Using UPET at the PET-OMAD-S level, we search for the biaxial strain in the (0001) plane at which the volume per atom of NbV2N3 (P-6) equals 10.15 Å³ within 0.02 Å³. The available runs are restricted to settings of 0, +0.75, +1.5 and +2.25 %.

The first run, at +2.25 %, gives 10.27 Å³. The value obtained so far is too high. Since stretching a crystal usually gives it more volume, the next run used +0.75 %, which gave 10.03 Å³.

A linear estimate from the last two runs gives about +1.50 %. The nearest setting that can be used is +1.5 %, yielding 10.15 Å³. This value lies within the tolerance, and the search therefore ends after three runs.